The biaxial strain in the (001) plane is varied until the volume per atom of Fe3Co2Ni7 (Pmmm), calculated with PBE in VASP, lies within 0.02 Å³ of 10.92 Å³. Calculations are available only at -3, -2, -1 and 0 %.

The search starts at 0 %, which gives 11.07 Å³. The value so far is too high. Since stretching a crystal usually gives it more volume, the next setting is -2 %, which gives 10.88 Å³. Since the results at -2 % and 0 % bracket the target, -1 % is tried next and gives 10.97 Å³. The search ends without a match. Settings -2 % and -1 % are neighbours whose results enclose 10.92 Å³, yet both miss the tolerance. The best available is -2 % (10.88 Å³), and interpolating between the two gives about -1.6 %.